Search among 13 crystals of space group P2_13 for a density of 8.8 g/cm³, within 0.4 g/cm³. Each candidate is calculated separately with PET-MAD-S 1.6, using UPET 0.3.1. For each candidate, the mean atomic mass is already available:

| candidate | mean atomic mass (u) |
|---|---|
| PtSbAs | 131 |
| ZrSb | 106 |
| ZrSO | 46 |
| IrSi | 110 |
| MoGe | 84 |
| GaMo | 83 |
| SnSO | 56 |
| PdSbSe | 102 |
| OsPb | 199 |
| PtBiTe | 177 |
| GaPt | 132 |
| MoSn | 107 |
| BeAu | 103 |

Within crystals of space group P2_13, earlier results show that candidates with a higher mean atomic mass mostly have a higher density. The next candidate is chosen accordingly.

We start with IrSi. The result is 13.7 g/cm³.

Too high, so a lower mean atomic mass is chosen: SnSO, at 56 u. Result: 5.9 g/cm³.

A line through the last two points meets the target at a mean atomic mass of about 76 u. GaMo, with 83 u, lies closest and yields 9.0 g/cm³.

This is the crystal that was looked for. The search took three runs.